Which pressure gives TaVO5 (P2/m) a volume per atom of 12.307 Å³, within 0.050 Å³? This is found by calculation, with r2SCAN in VASP. Calculations are limited to 0, 2.5, 5 and 10 GPa.

The search begins at 0 GPa, which gives 12.604 Å³. 5 GPa is tried next because the value so far is too high and pressure lowers the volume per atom. The result is 12.016 Å³. Drawing a straight line through the last two results puts the target near 2.5 GPa. At 2.5 GPa, the nearest available, the value is 12.283 Å³. That meets the target of 12.307 Å³ within the tolerance, so no further runs are needed.